Which of 9 crystals that contain scandium comes to a band gap of 3.978 eV, within 0.100 eV? Calculations with SCAN in VASP 6.6.1, made one candidate at a time, answer this. For each candidate, the volume per atom was already available from earlier calculations. These values are as follows.

```
candidate     structure  volume per atom (Å³)
ScSb          rock salt                25.176
YSc             WC type                28.935
ScInO3           Pna2_1                11.832
ScAuSe2            R-3m                25.980
ScAg          CsCl type                19.533
Mg2ScTaO6          Pmm2                13.487
ScAuSn     half-Heusler                22.034
ScIn3O6              Cm                12.872
YSc2AlO6          P-6m2                12.249
```

For crystals that contain scandium, earlier results indicate that the band gap is mostly smaller where the volume per atom is larger. I chose the candidates accordingly.

A first calculation for YSc gave 0.000 eV.

To bring the value up, I chose YSc2AlO6, whose volume per atom is smaller at 12.249 Å³. Its result was 3.917 eV.

This crystal is the one that was sought, and the search ended after two runs.